This search goes through 12 crystals that contain aluminium to find one with an effective hole mass of 0.185 mₑ within 0.040 mₑ. The calculations use PBEsol in VASP, one crystal at a time. Previous calculations have established the band gap of each candidate. These values are collected here.

```
candidate        structure  band gap (eV)
Al3In2Sb5             Imm2            0.6
Ba3Al3SiGe2H3           R3            0.6
Al2Ga2SbAs2P            Cm            0.5
ScAl2In3N6            P3m1            0.8
AlSb           zinc blende            1.1
Al2Ga2InP5           I-4m2            1.2
AlGaCdS4               I-4            2.4
Na2LiAlH6            Fm-3m            2.5
AlHgNO                Pmma            1.9
Al5GaSbAs3P2            Cm            0.8
La2YAlO6               R-3            4.3
Y4AlGaN6                R3            2.0
```

Among crystals that contain aluminium, a larger band gap has mostly gone together with a larger effective hole mass in earlier results. The search uses this as a guide. For Al5GaSbAs3P2, the first crystal calculated, the result is 0.275 mₑ. To bring the value down, we go to a smaller band gap. The candidate Al3In2Sb5, at 0.6 eV, gives 0.282 mₑ. Contrary to the rule of thumb, Al3In2Sb5 lies further from the target than before. So the band gap does not decide alone, and we go on. Since the value is too high, the next candidate is Al2Ga2SbAs2P, with a smaller band gap of 0.5 eV. Its result is 0.158 mₑ. This is the crystal that was looked for, so the search ends here.